One at a time, candidates from 10 films that contain copper are calculated with PET-MAD-S 1.6 in UPET 0.3.1, until one shows a surface energy of 0.58 J/m² within 0.03 J/m². The table below lists the mean nearest-neighbour distance of every candidate, taken from earlier calculations.

```
candidate          crystal structure    film  mean nearest-neighbour distance (Å)
LaCu2Sn2(100)                 P4/nmm   6.8 Å                                 2.73
CuAgS(010)                      Cmcm  13.4 Å                                 2.29
In4CuAu(100)                    I422   6.8 Å                                 2.73
Cs4CuRhC4(11-20)               P-3m1  11.2 Å                                 2.13
Li2AlCuAs2(11-20)                R3m   8.3 Å                                 2.46
ZnCuS2(11-20)                   P3m1   7.5 Å                                 2.22
Cu3Sn(100)                      Pmmn   6.4 Å                                 2.60
ThCu2(10-11)                  P6/mmm  10.1 Å                                 2.61
CuSbS2(010)                     Pnma   5.7 Å                                 2.28
BaCu(10-10)                 P6_3/mmc   7.8 Å                                 2.78
```

For films that contain copper, earlier results suggest that the surface energy is mostly higher where the mean nearest-neighbour distance is larger. The choice of candidates follows this trend. The search starts with CuSbS2(010), whose surface energy comes out as 0.37 J/m². To bring the value up, a crystal with a larger mean nearest-neighbour distance is chosen: CuAgS(010), at 2.29 Å. It gives 0.45 J/m². The value falls short of the target. Next is Li2AlCuAs2(11-20), which has a larger mean nearest-neighbour distance (2.46 Å), and it gives 0.59 J/m². This crystal is the one that was looked for, so the search ends after three runs.